The question to be answered is which of 11 films that contain germanium has an electron affinity of 3.26 eV, within 0.07 eV. The electron affinity is calculated for one candidate at a time with rSCAN in GPAW. All structures used here had been relaxed beforehand, with PBEsol. The table below lists the band gap of the candidates, taken from earlier calculations.

```
candidate       crystal structure                               film  band gap (eV)
Si2Ge(11-20)                 P3m1                    5.9 Å, H-capped           1.74
Mg4Be2Ge3(111)                  –            11 Å, Be at the surface           0.59
Ge3Sn(11-20)                 P3m1                    6.2 Å, H-capped           2.03
Ge4H(111)                       –   13 Å, H-capped, H at the surface           0.65
GeTe(11-20)                   R3m                             10.4 Å           0.64
BeGeAs2(11-20)               P3m1                              9.5 Å           0.61
SiGe(11-20)                  R-3m                    7.9 Å, H-capped           1.44
Ge4Br(111)                      –  13 Å, H-capped, Br at the surface           0.51
Mg2Ge(111)                      –            11 Å, Mg at the surface           0.78
GeS2(110)                   I-42d                              9.8 Å           2.26
Si3GeC2(010)                   Cc                             10.1 Å           0.16
```

The selection is guided by earlier results for films that contain germanium, in which a larger band gap mostly accompanies a smaller electron affinity. The first candidate is BeGeAs2(11-20), and its electron affinity is found to be 4.75 eV. A value above the target calls for a crystal with a larger band gap. The choice falls on Si2Ge(11-20) (1.74 eV), which yields 3.22 eV. The crystal sought has thus been found, after two runs.